The aim here is to find the biaxial strain in the (0001) plane at which SiGe (wurtzite) has a maximum zone-centre phonon frequency without LO shift of 395 cm⁻¹, to within 2 cm⁻¹. The runs were done with PBEsol in Quantum ESPRESSO. Calculations are available only at the following settings: 0, +1, +2 and +3 %.

The first run, at +3 %, gives 373 cm⁻¹.

The first run sat at one end of the available settings and its value came out too low. That leaves only the settings on one side, so the next run uses +1 %, which gives 401 cm⁻¹.

The target lies between the results at +1 % and +3 %, so the next run is at +2 %, between the two. It gives 396 cm⁻¹.

The search is finished: the result lies within the tolerance, reached in three runs.